The target is a band gap of 2.39 eV for NaSrHfNbO6 (F-43m), within 0.01 eV, and the variable to adjust is the biaxial strain in the (001) plane. Each run was a calculation with PBEsol in VASP. In practice, runs were possible at the following settings and no others: 0, +1, +2 and +3 %.

I started at 0 %, which gives 2.49 eV. The first run used the setting at one end of the available range, and the value it gave was too high. This meant that only the settings on one side of it were left to try, so the next run used +2 %, which gave 2.37 eV. The target lies between the results at 0 % and +2 %, so the next run was at +1 %, between the two. It gives 2.43 eV. No setting gave a result within the tolerance. The target of 2.39 eV lies between the results for +1 % and +2 %, which are neighbouring settings, but neither is close enough. The nearer of the two is +2 %, with 2.37 eV, and a straight line between the two results reaches the target at about +1.7 %.